Which of 11 crystals that contain oxygen has a band gap of 1.75 eV, within 0.20 eV? I calculate the band gap candidate by candidate with PBE+D3(BJ) in SIESTA 5.4.2.

Earlier calculations give the following volume per atom for the candidates.

| candidate | volume per atom (Å³) |
|---|---|
| Li2O (antifluorite) | 8.0 |
| Li2BeSiO4 (Pc) | 8.8 |
| CaGeO3 (R-3c) | 14.6 |
| SnO2 (P4_2/mnm) | 12.8 |
| Cd4SO3 (P-43m) | 18.6 |
| MgSnO2 (P2_1/m) | 16.1 |
| MgZnSiGeO6 (R3) | 9.6 |
| Mg3ZnO4 (Cmmm) | 9.6 |
| RbAgO (I4/mmm) | 24.3 |
| CaSiO3 (R-3c) | 13.7 |
| SiP2O7 (P6_3/m) | 11.6 |

I guide the choice by a trend seen in earlier results for crystals that contain oxygen: those with a larger volume per atom mostly have a smaller band gap.

The first candidate is RbAgO, which gives 1.42 eV. The value is below the target. I move to MgSnO2, whose volume per atom is smaller (16.1 Å³), and obtain 1.69 eV. This crystal is the one I was looking for, so the search ends here.